Target electronic permittivity: 4.19, within 0.20. Candidates: 13 crystals that contain oxygen. Calculated one by one, PBEsol, VASP. The table lists the minimum direct gap for each candidate. These values come from earlier calculations.

```
candidate           minimum direct gap (eV)
CsNaNb2O6 (P4/mmm)                    1.482
Sr2AlSbO6 (Fm-3m)                     2.179
TiO2 (I4_1/amd)                       2.405
HfTiO4 (P4/mmm)                       1.390
BaMgC2O6 (R-3m)                       4.111
LaH3O3 (P6_3)                         3.958
ScAlGa2O6 (R-3)                       3.796
K2TaAsO6 (Fm-3m)                      1.993
TiSiSn2O8 (Cmm2)                      2.001
AlGa3O6 (R3)                          3.481
WPbO4 (I4_1/a)                        3.193
Na2IBrO6 (Cm)                         3.979
MgWO4 (P2/c)                          3.414
```

We pick using a trend seen before in crystals that contain oxygen. Those with a larger minimum direct gap mostly have a lower electronic permittivity. The trend is not assumed beyond crystals that contain oxygen.

1. Began with CsNaNb2O6, which gives 6.99.
2. Over target, so larger minimum direct gap next. Candidate WPbO4, minimum direct gap 3.193 eV. Result: 5.12.
3. Linear estimate: minimum direct gap near 4.044 eV. Nearest remaining candidate is Na2IBrO6, at 3.979 eV. Got 2.33.
4. From the last two results, a straight line points to a minimum direct gap of about 3.455 eV. Ran AlGa3O6 (3.481 eV): 4.06.

That matches the target of 4.19. This is the crystal we looked for.